In this example we ask which of 13 crystals with the half-Heusler structure has a density of 12.009 g/cm³, within 0.300 g/cm³. The density is calculated for one candidate at a time, using PBE in the unnamed plane-wave code.

The table below gives the mean atomic mass of each candidate, which is known in advance.

| candidate | mean atomic mass (u) |
|---|---|
| NbRuSb | 105 |
| LiZnAs | 49 |
| CaGePb | 107 |
| CeSO | 63 |
| GdPtBi | 187 |
| CaMgGe | 46 |
| NbFeSb | 90 |
| VCoSi | 46 |
| DyPtBi | 189 |
| TiNiGe | 60 |
| LiZnP | 34 |
| YNiSb | 90 |
| TiNiSi | 45 |

Within crystals with the half-Heusler structure, earlier results show that the density is mostly higher when the mean atomic mass is higher. This observation guides the choice that follows. We begin with VCoSi. Its density comes out as 5.759 g/cm³. The result lies below the target. We therefore turn to GdPtBi, which has a higher mean atomic mass of 187 u, and obtain 11.899 g/cm³. This crystal meets the target within the tolerance, which concludes the search.